We search 11 crystals that contain sodium for a band gap of 1.8 eV, allowing 0.1 eV. The candidates are calculated one after another with PBE, using the unnamed plane-wave code.

Earlier calculations give the formation energy of each candidate, as listed in the table below.

```
candidate           formation energy (eV/atom)
Na2PtC2 (P-3m1)                          -0.12
NaAlHg2As2 (Ibam)                        -0.16
Na6MgO4 (P6_3mc)                         -1.46
NaNbH3O (P-1)                            -0.59
Na5Li2AgO4 (C2/m)                        -1.09
Na2Zn (I4/mcm)                            0.03
BaNaCuO2 (C2/c)                          -1.54
NaYZr2O6 (Fm-3m)                         -2.89
NaSc3HgAs4 (P-43m)                       -0.53
NaScBi2Sb2 (Pm)                          -0.31
Na2O (P6_3/mmc)                          -1.05
```

In crystals that contain sodium, as earlier results show, the band gap is mostly smaller where the formation energy is higher. This points to which candidate to take. For the first candidate, Na2O, the calculation gives 1.6 eV. The result is below the target. We therefore turn to a crystal with a lower formation energy, namely Na5Li2AgO4 (-1.09 eV/atom), and obtain 1.1 eV. For Na5Li2AgO4, the value went the wrong way, contrary to the rule of thumb. The formation energy clearly does not decide everything, and we go on. Since the value is too low, we choose BaNaCuO2, whose formation energy is lower, at -1.54 eV/atom. Its result is 1.8 eV. No further crystals need to be checked, since this one is within the tolerance of the target.